**Searching crystals that contain aluminium for a chosen Debye temperature**

One by one, 10 crystals that contain aluminium are calculated with MACE-MPA-0 in MACE, with the goal of finding a Debye temperature of 614.0 K within 9.0 K.

The table below lists the mean atomic mass of each candidate, which is already known.

| candidate | structure | mean atomic mass (u) |
|---|---|---|
| Al2In4Sb3As3 | C2 | 91.94 |
| AlGa2InSbAs3 | Cm | 78.47 |
| AlGa2P3 | P3m1 | 43.23 |
| Al2GaInS6 | P-3m1 | 43.09 |
| AlGa4As5 | Cm | 68.05 |
| Na2AlInSi4O12 | C2 | 24.61 |
| NbAlPb2O6 | P4/mmm | 63.03 |
| NbAl5Rh4 | P4/mmm | 63.95 |
| Al2InAs3 | P3m1 | 65.59 |
| AlFe3N4 | R3m | 31.32 |

Within crystals that contain aluminium, earlier results link a higher mean atomic mass to a lower Debye temperature in most cases, which offers a guide for the search.

Starting with AlGa2InSbAs3, we obtain a Debye temperature of 259.3 K. That falls short of the target, which points to a lower mean atomic mass. The next candidate is Na2AlInSi4O12 (24.61 u), and it yields 611.1 K. That crystal meets the target within the tolerance, so the search concludes here, having taken two runs.